At which thickness of a film with (11-20) faces does the surface energy of MgSiN2 (P3m1) reach 1.288 J/m², within 0.020 J/m²? This is answered with SevenNet-0+D3(BJ) calculations in SevenNet 0.13.0. The available settings are limited to 4.7, 6.2, 7.8 and 9.3 Å.

Starting at 7.8 Å, the calculation gives 1.364 J/m². Too high. With one run the direction is unknown, so a second run is made at 6.2 Å: 1.423 J/m². The last change took the value away from the target. At 9.3 Å, on the other side, the result is 1.292 J/m². This meets the target of 1.288 J/m² within tolerance, so no further runs are needed.

All runs described above are listed below in the order performed.

| thickness (Å) | surface energy (J/m²) |
|---|---|
| 7.8 | 1.364 |
| 6.2 | 1.423 |
| 9.3 | 1.292 |